### Searching crystals that contain molybdenum for a given Debye temperature

The question is which of 10 crystals that contain molybdenum has a Debye temperature of 450.7 K, within 20.0 K. I calculated the Debye temperature with PET-OMAD-S in UPET 0.3.1, one candidate at a time.

Known mean atomic mass for all candidates:

| candidate | structure | mean atomic mass (u) |
|---|---|---|
| Li2MoO4 | spinel | 24.8 |
| HfTaMo2 | P4/mmm | 137.8 |
| SrMoS4 | I4_1/a | 52.0 |
| TiMo2B6 | R-3m | 33.8 |
| TiMo2 | I4/mmm | 79.9 |
| TaWMo2 | Heusler | 139.2 |
| Rh5Mo | P-62m | 101.8 |
| Nb2Ru3MoSi3 | Amm2 | 74.4 |
| HfNb2Mo3N6 | P-6m2 | 61.3 |
| HfTi2Mo3N6 | P3m1 | 53.8 |

Among crystals that contain molybdenum, the earlier data show mean atomic mass and Debye temperature mostly moving in opposite directions: a higher mean atomic mass usually means a lower Debye temperature. The choice of candidates follows that. The first calculation is for TiMo2B6. It gives 831.6 K. That's above the target. Next is HfTaMo2, whose mean atomic mass is higher at 137.8 u, and it gives 220.7 K. A straight-line fit to the last two points suggests a mean atomic mass of about 98.6 u. That makes Rh5Mo (101.8 u) the best remaining pick, and it comes out at 457.9 K. This one meets the target of 450.7 K, so the search ends here after three runs.